Using VASP with HSE06, we go through 17 crystals of three elements, one at a time, to find a minimum direct gap of 3.2 eV within 0.2 eV. The geometries used here come from an earlier relaxation with PBEsol.

Here are the candidates together with their known mean atomic mass.

| candidate | structure | mean atomic mass (u) |
|---|---|---|
| Li5SbO5 | C2/m | 21.50 |
| CdHg2Se3 | Cm | 125.08 |
| CaMgTe2 | P3m1 | 79.90 |
| AlIn2As3 | Imm2 | 80.23 |
| GaIn4P5 | Imm2 | 68.39 |
| GeSiC2 | P3m1 | 31.18 |
| HfTiO4 | Pmn2_1 | 48.39 |
| Sr3Ti2O7 | I4/mmm | 39.22 |
| YScN2 | I4_1/amd | 40.47 |
| ZrSiO4 | I4_1/a | 30.55 |
| Zn4CdS5 | I-4m2 | 53.42 |
| ZrTi3O8 | Pm | 30.23 |
| Na2LiS3 | Amm2 | 24.85 |
| Ga4AsP3 | R3m | 55.84 |
| Si3Ge4Sn | Pmm2 | 61.69 |
| ZrTiO4 | Pmn2_1 | 33.85 |
| SiGeO4 | C2 | 27.45 |

For crystals of three elements, earlier results suggest a simple guide: a higher mean atomic mass usually comes with a smaller minimum direct gap.

First up is GaIn4P5. Its minimum direct gap is 1.6 eV. We need to go up, so we try a lower mean atomic mass: HfTiO4 at 48.39 u, which gives 5.1 eV. Drawing a straight line through the two latest results suggests a mean atomic mass of about 59.25 u. The closest remaining candidate is Si3Ge4Sn (61.69 u), which gives 0.8 eV. The last two results, joined by a straight line, call for a mean atomic mass of about 54.27 u. We take Zn4CdS5, the nearest remaining match at 53.42 u, and get 3.1 eV. This crystal is the one we were looking for, and the search stops here.